The task is to find the biaxial strain in the (001) plane at which NaH (rock salt) has a minimum direct gap of 4.413 eV, within 0.005 eV, using PBEsol in FLEUR. These calculations use structures previously relaxed with PBE. The choice is limited to -1, 0, +1 and +2 %, since runs are possible only there.

The search starts at 0 %, which gives 4.458 eV. Too high, but a single run gives no direction. A second run at +1 % gives 4.429 eV.

Through the last two results, a straight line meets the target at about +1.6 %, so the next run is at +2 %. It gives 4.402 eV. No setting meets the target of 4.413 eV. It lies between the results for +1 % and +2 %, and the closer of these is +2 % with 4.402 eV. Linear interpolation places the target near +1.6 %.

The following table gives every run in the sequence in which it was carried out.

```
strain (%)	minimum direct gap (eV)
0	4.458
1	4.429
2	4.402
```